### Which of the crystals that contain potassium has the wanted band gap

This exercise looks for a band gap of 2.93 eV, within 0.10 eV, among 12 crystals that contain potassium. Candidates are run one after the other with PBEsol in SIESTA. These calculations start from structures relaxed with r2SCAN.

For guidance we use the mean atomic mass, which is known for all candidates:

\begin{tabular}{lrr}
\hline
candidate & structure & mean atomic mass (u) \\
\hline
KCu4Se3 & P4/mmm & 66 \\
KInP2S7 & C2 & 40 \\
K3NaCr2O8 & P-3m1 & 27 \\
KSn2BiO6 & P4/mmm & 58 \\
KMgNiIO6 & P312 & 34 \\
K2NbBiO6 & Pmm2 & 48 \\
K2PdCl4 & P4/mmm & 47 \\
KAlSiO4 & P31c & 23 \\
K4CdAs2 & R-3m & 60 \\
KLaZr2O6 & P4/mmm & 46 \\
K3SiBr7 & P4/mbm & 64 \\
KLiMnCl6 & P312 & 35 \\
\hline
\end{tabular}

For crystals that contain potassium, earlier results link a higher mean atomic mass to a smaller band gap in most cases. The choice of candidates follows this rule. Starting with K2NbBiO6, we get 0.00 eV. We need a higher value and therefore a lower mean atomic mass. The next candidate, KAlSiO4 (23 u), yields 4.63 eV. Drawing a straight line through the last two results gives a mean atomic mass of about 32 u for the target. Next, then, is KMgNiIO6 (34 u), with 1.37 eV. A straight line through the last two results puts the target at a mean atomic mass of about 29 u. Of those left, K3NaCr2O8 comes nearest (27 u), and it gives 2.94 eV. This crystal meets the target of 2.93 eV, and the search stops here.